This memo sets out a search among 11 films that contain tin for a work function of 4.68 eV within 0.06 eV, calculating one candidate at a time with LDA in GPAW. For each candidate, the mean nearest-neighbour distance from previous calculations is tabulated below.

| candidate | crystal structure | film | mean nearest-neighbour distance (Å) |
|---|---|---|---|
| LiMg2Sn(010) | Cm | 10.0 Å | 2.90 |
| Li2AgSn(110) | Heusler | 4.5 Å | 2.76 |
| RhSn(001) | P2_13 | 10.2 Å | 2.62 |
| AuSn(11-20) | NiAs type | 6.5 Å | 2.77 |
| SrAg2Sn2(100) | I4/mmm | 6.9 Å | 2.82 |
| Ge2Sn2F(0001) | – | 14 Å, H-capped, F at the surface | 2.27 |
| Na2AlSi2Sn(100) | – | 8 Å, Sn at the surface | 2.69 |
| Si2Ge2SnC(100) | Imm2 | 7.5 Å | 2.06 |
| MnGaSn(100) | P4/nmm | 6.1 Å | 2.52 |
| AuSn2(001) | I4/mmm | 12.9 Å | 2.95 |
| Cu3Sn(0001) | P6_3/mmc | 8.4 Å | 2.57 |

In films that contain tin, earlier calculations show the work function tending to be smaller when the mean nearest-neighbour distance is larger. Candidates are chosen with this in mind.

The first calculation, for Na2AlSi2Sn(100), yields 3.83 eV. The value falls short of the target. We therefore moved to MnGaSn(100), whose mean nearest-neighbour distance is smaller at 2.52 Å, and obtained 4.77 eV. The last two results, joined by a straight line, point to a mean nearest-neighbour distance of about 2.54 Å. Cu3Sn(0001), with 2.57 Å, is the closest remaining candidate and gives 4.93 eV. Cu3Sn(0001) went the wrong way, against the expected trend. Evidently the mean nearest-neighbour distance does not decide the matter alone. Being too high, this points towards a larger mean nearest-neighbour distance. The candidate RhSn(001), with a mean nearest-neighbour distance of 2.62 Å, gives 4.66 eV. The result lies within tolerance of the target of 4.68 eV, so the search closes with this crystal.